**Adjusting pressure to reach a target mean nearest-neighbour distance in WMoTe4 (P-6m2)**

Target for this search: a mean nearest-neighbour distance of 2.740 Å for WMoTe4 (P-6m2), within 0.002 Å, set by choosing the pressure. The runs are done with rev-vdW-DF2 in CP2K. At present, the calculations can be carried out at 0, 1.5, 3, 4.5 and 6 GPa only.

At 1.5 GPa, the first result is 2.749 Å.

So far the result is too high. It is known that pressure usually brings the atoms closer together. Following this, the search moves to 4.5 GPa and obtains 2.734 Å.

The linear estimate through the last two points is about 3.3 GPa. At 3 GPa, the nearest setting available, the result is 2.741 Å.

With this result inside the tolerance, no further runs are needed.